My question here is simple: what biaxial strain in the (111) plane brings the volume per atom of MgZn3S4 (P-43m) to 20.62 Å³, give or take 0.02 Å³? To find out, I ran PBE calculations in VASP 6.6.1. I could only run the calculations at -1.5, -1, -0.5 and 0 %, so the answer has to come from those settings.

I began with 0 %, which gives 20.89 Å³.

So far the value was too high. It is well established that stretching a crystal usually gives it more volume, so the next setting to try was -0.5 %, and it gave 20.75 Å³.

A straight line through the last two runs reaches the target at about -0.96 %. The nearest setting available is -1 %, and it gives 20.61 Å³.

This falls within the tolerance, and I stopped there.